Target electron affinity in single layers

The question is which of 14 single layers has an electron affinity of 4.1 eV, within 0.1 eV. The electron affinity is calculated with PBE in VASP 6.6.1, one candidate after the other. Earlier calculations provide the band gap for all candidates, as listed here.

```
candidate    band gap (eV)
ZrBrN                 1.81
TiS3                  0.29
ZnS                   2.55
Ga3SeS2               2.14
AlAs                  1.27
InCl                  2.79
GaSb3Te4Se2           0.58
GaAgBr4               1.44
TiSn2Se6              0.00
GeBiSbTe3Se           0.75
SiC                   2.54
CaO                   2.48
Si4Sn2As3P3           1.60
GaI3                  1.42
```

Among single layers, a larger band gap mostly goes with a smaller electron affinity. Earlier results show this, and the search uses it.

1. Candidate 1 is ZnS, with a result of 3.5 eV.
2. The result is below the target. Next is Ga3SeS2, whose band gap is smaller, at 2.14 eV. It gives 3.8 eV.
3. The last two results give a linear estimate: a band gap of about 1.73 eV. Of the candidates left, ZrBrN is closest, at 1.81 eV. It gives 4.7 eV.

After three runs, the search stopped without a hit. The expected range for the band gap is 1.81 eV to 2.14 eV. This follows from the results and the rule used to pick candidates. No untried candidate is inside this range. The best result was 3.8 eV, for Ga3SeS2.